Here the search runs over crystals, not settings: 11 crystals that contain cadmium, each calculated in turn with MACE-MPA-0 in MACE, until one has a bulk modulus of 64 GPa within 5 GPa. Earlier calculations give the mean nearest-neighbour distance of each candidate:

| candidate | mean nearest-neighbour distance (Å) |
|---|---|
| MgCd3Se2S2 (Cmm2) | 2.557 |
| Al2Cd3SnO8 (Cm) | 1.998 |
| Hf4Cd3SnO12 (Im-3) | 2.160 |
| ZnIn4CdS8 (F-43m) | 2.522 |
| Ti2MnCdO6 (R3) | 1.951 |
| Mg6ZnCdS8 (Cmmm) | 2.591 |
| CsYCdN2 (P-4m2) | 2.542 |
| Zn2CdTe3 (Cmc2_1) | 2.719 |
| CaZn2CdO4 (P3m1) | 2.086 |
| CdSnH2O4 (Pm) | 1.438 |
| MgCd2CoO4 (Cm) | 2.056 |

For crystals that contain cadmium, earlier results suggest that the bulk modulus is mostly lower when the mean nearest-neighbour distance is larger. We let this guide the search. The calculation for Zn2CdTe3, the first candidate, gives 43 GPa. Since the value is too low, the next candidate has a smaller mean nearest-neighbour distance: CsYCdN2 with 2.542 Å, giving 44 GPa. This lies below the target. A crystal with a smaller mean nearest-neighbour distance comes next, namely ZnIn4CdS8 (2.522 Å), and the result is 67 GPa. That matches 64 GPa closely enough, and we have found our crystal.